Among 10 crystals of space group C2, a crystal with a formation energy of -0.493 eV/atom, within 0.090 eV/atom, was sought. Candidates were calculated one after another with PBEsol in the unnamed plane-wave code.

The mean nearest-neighbour distance of each candidate was known from earlier calculations and is listed in the table below.

```
candidate    mean nearest-neighbour distance (Å)
KCuH2O2                                     1.39
AlGaP2S8                                    2.09
Cd2Si2Sb3P                                  2.46
LiVP3HO10                                   1.53
Y2ScCuAg2O6                                 2.01
Zr2SnO6                                     1.94
Ni3Sb2PBr                                   2.32
RbCuH2O2                                    1.41
CsCuH2O2                                    1.43
Ge9Pb                                       2.66
```

Since earlier results for crystals of space group C2 had mostly paired a larger mean nearest-neighbour distance with a higher formation energy, this relation was used to pick the next candidate.

The first candidate, RbCuH2O2, gave a formation energy of -0.971 eV/atom.

Since the value was below the target, the search moved to a larger mean nearest-neighbour distance with LiVP3HO10, at 1.53 Å, which gave -2.128 eV/atom.

Contrary to the rule of thumb, LiVP3HO10 gave a result further from the target. The mean nearest-neighbour distance evidently did not decide everything, and the search continued. A result that low called for a larger mean nearest-neighbour distance. The next candidate, Ni3Sb2PBr, with a mean nearest-neighbour distance of 2.32 Å, gave -0.172 eV/atom.

The linear estimate from the last two results pointed to a mean nearest-neighbour distance of about 2.19 Å, and AlGaP2S8, whose mean nearest-neighbour distance was 2.09 Å, came closest of the remaining crystals. It gave -0.467 eV/atom.

With this result, the crystal that had been sought was found after four runs.